# Crystals that contain niobium: picking one by its Debye temperature

Out of 13 crystals that contain niobium, we look for one with a Debye temperature of 330.6 K, within 10.0 K, and compute the Debye temperature one candidate at a time with r2SCAN in the unnamed plane-wave code. We start with what we have, the mean atomic mass of every candidate:

| candidate | structure | mean atomic mass (u) |
|---|---|---|
| Nb3Bi | Pm-3n | 121.92 |
| TiNbSi | P3m1 | 56.29 |
| TaNbN2 | P-6m2 | 75.47 |
| NbCo6Mo | P-6m2 | 67.81 |
| NbO2 | fluorite | 41.63 |
| Nb3Sb | Pm-3n | 100.12 |
| Hf2NbCN2 | P-3m1 | 81.65 |
| NbMo | P4/nmm | 94.43 |
| TiNbMo2 | Cmmm | 83.17 |
| Cs2TaNbO6 | P4/mmm | 63.57 |
| Nb4Si2CN | P-3m1 | 56.73 |
| TiNbRhMo | F-43m | 84.91 |
| NbB2 | P6/mmm | 38.18 |

If we look at earlier results for crystals that contain niobium, a higher mean atomic mass mostly comes with a lower Debye temperature. We choose the next candidate with that in mind. First up is Cs2TaNbO6. It comes out at 561.1 K. Since we're above the target, we try Nb3Sb, with its higher mean atomic mass of 100.12 u. It gives 388.4 K. If we draw a straight line through the last two points, the target sits near a mean atomic mass of 112.35 u. The closest remaining candidate is Nb3Bi, at 121.92 u, and it gives 324.9 K. This crystal fits 330.6 K, and the search ends here after three runs.